We look for the biaxial strain in the (0001) plane at which Ga2PN (P3m1) has a mean nearest-neighbour distance of 2.0456 Å, within 0.0005 Å. The runs use LDA in SIESTA. The calculations are restricted to the settings -1.5, -1, -0.5 and 0 %.

A first calculation at 0 % returns 2.0566 Å.
The value so far is too high. Since stretching a crystal usually moves its atoms apart, the next run uses -1 %. It gives 2.0494 Å.
The linear estimate from the last two runs is about -1.53 %. The next run is at the nearest setting, -1.5 %, and gives 2.0459 Å.
The deviation from the target 2.0456 Å is within the tolerance. The search ends here.

The table below collects every run described so far, in the sequence in which they were performed.

| strain (%) | mean nearest-neighbour distance (Å) |
|---|---|
| 0 | 2.0566 |
| -1 | 2.0494 |
| -1.5 | 2.0459 |